Target: a density of 10.663 g/cm³ for Ta3Nb3V2N8 (P3m1), to within 0.010 g/cm³. Variable: strain along [11-20] under uniaxial stress. Calculations: PBEsol, VASP 6.6.1. Calculations are available only at -3, -2, -1 and 0 %.

The search begins at −3 % with a result of 10.799 g/cm³.

The result is too high. The next setting, −1 %, was taken on the side indicated by the fact that stretching a crystal usually lowers its density. It gave 10.665 g/cm³.

The deviation from the target 10.663 g/cm³ is within the tolerance, so the search stops here.